Matching a required work function across films that contain germanium

The aim was to find, among 14 films that contain germanium, a crystal whose work function equals 3.321 eV to within 0.060 eV. Each candidate was calculated in turn using PBEsol in VASP.

For reference, the previously calculated mean nearest-neighbour distance of each candidate is given in the table.

| candidate | crystal structure | film | mean nearest-neighbour distance (Å) |
|---|---|---|---|
| Pd2W5Si5Ge3(100) | – | 8 Å, Pd at the surface | 2.579 |
| CoNiGe2(010) | Pmn2_1 | 5.3 Å | 2.350 |
| Sr5Zn2Si5Ge3(11-20) | – | 11 Å, Zn at the surface | 2.676 |
| Ni3Ge(111) | Cu3Au type | 10.2 Å | 2.468 |
| CoNiSiGe(001) | P2_1/m | 17.5 Å | 2.280 |
| Sr5Si5Ge3Pb2(11-20) | – | 11 Å, Pb at the surface | 2.719 |
| Ni2SiGe(010) | P2_1/m | 10.1 Å | 2.271 |
| PtIrSiGe(100) | Pmn2_1 | 7.2 Å | 2.369 |
| AlRu2Ge2(001) | – | 7 Å, Ge at the surface | 2.570 |
| NiPdGe(100) | Pmn2_1 | 7.8 Å | 2.406 |
| Ge2Pb(001) | – | 7 Å, Ge at the surface | 2.959 |
| IrRuGe2(010) | Pmn2_1 | 5.9 Å | 2.491 |
| Zr3Si2Ge(110) | – | 10 Å, Ge at the surface | 2.682 |
| LaAl2Ge2(11-20) | – | 8 Å, La at the surface | 2.634 |

For films that contain germanium, previous calculations indicate that those with a larger mean nearest-neighbour distance mostly have a smaller work function, and the next candidate was chosen on this basis. For the first candidate, LaAl2Ge2(11-20), the calculation gave 3.683 eV. With the result above the target, the search moved to Sr5Si5Ge3Pb2(11-20), whose mean nearest-neighbour distance is larger at 2.719 Å, and obtained 3.312 eV. This crystal thus satisfies the target of 3.321 eV and concludes the search.